At which share of Ti replaced by Zr does TiN (rock salt) have a transverse speed of sound of 4.7 km/s? Tolerance 0.1 km/s. Runs use PBEsol in VASP. The available settings are 0, 25, 50, 75 and 100 %. Nothing in between can be run.

At 0 % the value is 6.0 km/s. The value from the first run was too high. That run was already at an end of the available settings. So the search moves to the one side left. Next is 50 %, with 5.2 km/s. From a straight line through the last two results: about 81 %. Nearest setting, 75 %, gives 4.9 km/s. By a straight line through the last two points, the target lies at about 92 %. The run at 100 %, the closest setting available, gives 4.7 km/s. Close enough to 4.7 km/s. Search done after four runs.

Full list of runs, in sequence:

| share replaced (%) | transverse speed of sound (km/s) |
|---|---|
| 0 | 6.0 |
| 50 | 5.2 |
| 75 | 4.9 |
| 100 | 4.7 |